Which of 13 films that contain magnesium has a band gap of 2.180 eV, within 0.100 eV? The band gap is calculated for one candidate at a time with PBEsol in VASP. The table lists the mean nearest-neighbour distance of every candidate, taken from earlier calculations.

| candidate | crystal structure | film | mean nearest-neighbour distance (Å) |
|---|---|---|---|
| MgSb2(010) | P2_1/m | 10.1 Å | 2.88 |
| Mg2Mn3O5(001) | – | 11 Å, Mg at the surface | 2.13 |
| Mg3Sc(111) | Cu3Au type | 7.8 Å | 3.14 |
| Na2MgCl4(100) | Pbam | 6.9 Å | 2.53 |
| MgScPtSi(10-10) | P6_3mc | 7.5 Å | 2.57 |
| MgO(110) | rock salt | 11.9 Å | 2.05 |
| KMgBi(100) | P4/nmm | 9.7 Å | 3.11 |
| Mg3Se2S(010) | Cmc2_1 | 7.2 Å | 2.43 |
| Mg2Ag(001) | I4/mmm | 15.1 Å | 2.82 |
| MgCdF4(100) | Cmmm | 13.9 Å | 2.03 |
| MgSiN2(100) | Pna2_1 | 10.6 Å | 1.78 |
| LiMg7(11-20) | P-6m2 | 4.8 Å | 3.06 |
| Mg3Zn2HgO6(100) | C2 | 4.9 Å | 1.91 |

Earlier results for films that contain magnesium show that those with a larger mean nearest-neighbour distance mostly have a smaller band gap. This guides the choice.

Run 1 is Mg2Ag(001). Its band gap is 0.000 eV.

The value is below the target, so Mg2Mn3O5(001) comes next. Its mean nearest-neighbour distance, 2.13 Å, is smaller, and its result is 0.000 eV.

The result falls short of the target. Next is a crystal with a smaller mean nearest-neighbour distance, MgSiN2(100) (1.78 Å), which gives 2.207 eV.

The target value 2.180 eV is met by this crystal, and the search stops.